This search looks for a density of 5.5 g/cm³, within 0.1 g/cm³, among 12 crystals of 5 elements, calculating one candidate at a time with CHGNet 0.3.0 in the chgnet package. The mean atomic mass is already known for every candidate:

| candidate | structure | mean atomic mass (u) |
|---|---|---|
| BaLaPbPO6 | F-43m | 61.0 |
| CsK2ScV2O8 | P-3m1 | 34.7 |
| Mg2ZnCd2HgTe6 | C2 | 108.8 |
| SrCaNbFeO6 | F-43m | 37.2 |
| NaLaTaRuO6 | F-43m | 54.0 |
| ZrHfPdPtSi2 | Pmc2_1 | 104.6 |
| Zn2Hg2Te2SeS | P3m1 | 112.3 |
| ZrHfTiSiO8 | I-4m2 | 39.5 |
| Y4Sc2GaInN8 | Cm | 46.4 |
| ZrTiCoNiO6 | R3 | 35.3 |
| NaLaTiTaO6 | F-43m | 48.7 |
| Cd3WPb3Sb2O14 | P321 | 70.0 |

The choice draws on earlier results for crystals of 5 elements: there, a higher mean atomic mass usually comes with a higher density. The first run, on Y4Sc2GaInN8, yields 5.8 g/cm³. This is too high, so the next candidate has a lower mean atomic mass: ZrHfTiSiO8, at 39.5 u. It gives 5.5 g/cm³. With this result, the crystal sought is found after two runs.